Among 16 crystals that contain copper, a crystal with a basal-plane phonon-limited resistivity at 300 K of 9.15 μΩ cm, within 0.80 μΩ cm, is sought. Calculations with r2SCAN in the unnamed plane-wave code are carried out for one candidate after another.

For each candidate, the Fermi velocity had already been calculated. These values are collected in the table below.

| candidate | mean Fermi velocity (×10⁵ m/s) |
|---|---|
| Cu3Sn (I4/mmm) | 10.3 |
| CuIr (WC type) | 3.1 |
| TaAlCuAg (P4mm) | 6.7 |
| NiCu3 (I4/mmm) | 5.7 |
| CuPt2 (I4/mmm) | 3.7 |
| CuPt2 (CdI2 type) | 4.9 |
| CuPt (R-3m) | 8.0 |
| Cu2Pd (I4/mmm) | 9.1 |
| Cu2Ru (CdI2 type) | 4.5 |
| CuPt3 (I4/mmm) | 2.7 |
| CuRh2 (I4/mmm) | 3.3 |
| Ti2CuMo (P4/mmm) | 3.4 |
| Al2CuIr (P4/mmm) | 7.4 |
| AlCuRh2 (P4/mmm) | 2.9 |
| NiCu2Pt (P4/mmm) | 3.1 |
| Cu3Si (I4/mmm) | 9.5 |

For crystals that contain copper, earlier results indicate that the basal-plane phonon-limited resistivity at 300 K mostly falls as the Fermi velocity rises. Candidates were therefore chosen on this basis.

The calculation for the first candidate, Cu3Sn, yields 5.45 μΩ cm.

With the result too low, Cu2Pd is taken next, as its Fermi velocity of 9.1 ×10⁵ m/s is lower. It gives 2.25 μΩ cm.

Contrary to the rule of thumb, Cu2Pd lies further from the target. The Fermi velocity alone therefore does not decide the result, and the search goes on. Since the value is too low, a candidate with a lower Fermi velocity is chosen. TaAlCuAg (6.7 ×10⁵ m/s) gives 9.44 μΩ cm.

The target 9.15 μΩ cm is thereby met, so this crystal was taken as the one looked for.